For AlGaIn2O6 (P-6m2), the task is to tune the pressure until the maximum zone-centre phonon frequency without LO shift is 773 cm⁻¹, within 4 cm⁻¹. Each setting is calculated with LDA in the unnamed code. The setup allows runs at 0, 2, 4 and 8 GPa only, and nothing in between.

A first run at 0 GPa yields 737 cm⁻¹. The first run already used the setting at the end of the range, and its value came out too low. Only settings on one side remain, so the next run used 4 GPa, which gave 759 cm⁻¹. A straight line through the last two runs reaches the target at about 6.5 GPa. The nearest setting available is 8 GPa, and it gives 781 cm⁻¹. No available setting meets the tolerance. The neighbours 4 GPa and 8 GPa bracket the target of 773 cm⁻¹, yet both miss it. Of the two, 8 GPa comes closest with 781 cm⁻¹, and interpolating linearly between them puts the target near 6.5 GPa.